The question considered here is which of 16 crystals of three elements reaches a formation energy of -1.88 eV/atom to within 0.09 eV/atom. Calculations in VASP 6.6.1 with PBE+U address it, candidate by candidate.

For each candidate, the volume per atom has been determined in previous calculations, as summarised in the table below.

| candidate | volume per atom (Å³) |
|---|---|
| Gd3Au2Ir7 (R-3m) | 18.56 |
| Sr4GdGa9 (R-3m) | 23.85 |
| GdPd4B4 (P4_2/nmc) | 12.48 |
| EuCu9Ag2 (P6_3/mmc) | 14.93 |
| EuMg3Ge3 (Cmcm) | 23.19 |
| V2Pb3O7 (Ccce) | 14.10 |
| V3PbO7 (P2_1/m) | 12.44 |
| Ni7PbO12 (R-3) | 9.78 |
| SrNi2O4 (Pnma) | 11.10 |
| CrWO4 (Cmmm) | 11.27 |
| MnCu2O4 (Imma) | 12.55 |
| Ho2V2O7 (Fd-3m) | 11.65 |
| K6Mn7O14 (R-3) | 13.41 |
| Gd2Zn3Ir (P6_3/mmc) | 19.01 |
| Gd12Co6Sn (Im-3) | 25.01 |
| EuZnCu12 (Fm-3c) | 14.32 |

In selecting candidates, use is made of the observation, based on earlier results for crystals of three elements, that a larger volume per atom is mostly associated with a higher formation energy.

Starting with Gd3Au2Ir7, the calculated formation energy is -0.54 eV/atom. Since the result exceeds the target, the next candidate is chosen with a smaller volume per atom. This is Ho2V2O7, with a volume per atom of 11.65 Å³, and its calculation yields -3.25 eV/atom. Drawing a straight line through the two most recent results, the target corresponds to a volume per atom of roughly 15.14 Å³. Among the candidates left, EuCu9Ag2, with 14.93 Å³, lies closest, and its calculation gives -0.03 eV/atom. Linear estimation from the two latest results indicates a volume per atom of about 13.05 Å³. Of those remaining, K6Mn7O14 (13.41 Å³) is the nearest, and it gives -1.91 eV/atom. With this result, the crystal sought has been found, the target of -1.88 eV/atom having been met after four runs.